To locate the share of Ru replaced by Co that brings the Debye temperature of AlRu (CsCl type) to 600.03 K (tolerance 9.00 K), we carried out a series of PBE calculations with VASP. Calculations are available only at the following settings: 0, 25, 50, 75 and 100 %.

The search started at 100 % with a result of 622.25 K. The first run used the extreme setting and returned a value that was too high. This left settings on a single side of it, of which 50 % was tried next. The result was 576.02 K.

Drawing a straight line through the two most recent runs gives an estimate of about 76 %. The nearest setting available is 75 %, which yields 619.30 K. Neither 50 % nor 75 %, although adjacent and bracketing the target of 600.03 K, yields a result within the tolerance. The closest is obtained with 75 %, at 619.30 K. A linear estimate between the two results gives about 64 % for the point at which the target would be met.